For GaIn3SbP3 (R3m), we look for the biaxial strain in the (0001) plane at which the density equals 5.201 g/cm³ within 0.007 g/cm³. Each run uses LDA in the unnamed plane-wave code. The setting must come from the list -1.5, -1, -0.5 and 0 %, as these are the only values at which a run is possible.

We begin at 0 % and obtain 5.150 g/cm³. So far the value is too low. Given that stretching a crystal usually lowers its density, the search turns to −1 %, where the calculation yields 5.220 g/cm³. A straight line through the two latest runs meets the target near −0.73 %. The closest setting on offer is −0.5 %. It returns 5.185 g/cm³. The search ends without a setting inside the tolerance. The results for −1 % and −0.5 %, which are adjacent, bracket the target 5.201 g/cm³. Of these, −0.5 % comes closest and gives 5.185 g/cm³. Interpolating linearly between them yields about −0.73 % for the target.

For reference, the next table gathers all of these runs in the sequence in which they were performed.

| strain (%) | density (g/cm³) |
|---|---|
| 0 | 5.150 |
| −1 | 5.220 |
| −0.5 | 5.185 |